Finding the pressure that gives Al2GaInO6 (R3) a chosen minimum direct gap

We want the minimum direct gap of Al2GaInO6 (R3) to come to 3.48 eV, within 0.01 eV, and ask which pressure achieves this. The answer comes from PBEsol calculations in Quantum ESPRESSO 7.5. The choice is restricted to 0, 2, 4 and 6 GPa, since these are the only settings at which a run can be made.

The first run, at 0 GPa, gives 3.39 eV. Starting at an end of the range gave a value that was too low. That leaves a single direction to search in, and the next choice is 4 GPa. It yields 3.55 eV. Drawing a straight line through the last two results, we expect the target at roughly 2.3 GPa. We run at 2 GPa, the closest available setting, and obtain 3.47 eV. This result lies within the tolerance, which completes the search.